**Shear strain between [100] and [001] as a control on the band gap of ScAlN2 (P4/mmm)**

The aim here is to find the shear strain between [100] and [001] at which ScAlN2 (P4/mmm) attains a band gap of 1.04 eV, to within 0.01 eV. The band gap is computed with r2SCAN in VASP. It should be kept in mind that the calculations were restricted to 0, +1.5, +3 and +4.5 %.

At 0 %, the initial run returns 1.14 eV. A value that is too high at the very end of the range leaves only one direction open. The search accordingly moves to +3 %, where the result is 1.04 eV. The value falls within the tolerance, and the search stops here, having used two runs.